Locating the strain along [0001] under uniaxial stress at which MoN (P6_3mc) reaches a set density

We want the strain along [0001] under uniaxial stress at which MoN (P6_3mc) has a density of 8.923 g/cm³, to within 0.004 g/cm³. The runs use PBE in VASP. The available settings are 0, +0.75, +1.5 and +2.25 %. There are no runs at any other setting.

At 0 %, the result is 9.009 g/cm³. The value so far is too high. Since stretching a crystal usually lowers its density, the next setting to try is +0.75 %, on the side that this points to. It gives 8.983 g/cm³. Draw a straight line through the last two points: it hits the target near +2.48 %. We take +2.25 %, the closest setting, and get 8.925 g/cm³. Inside the tolerance. The search finishes after three runs.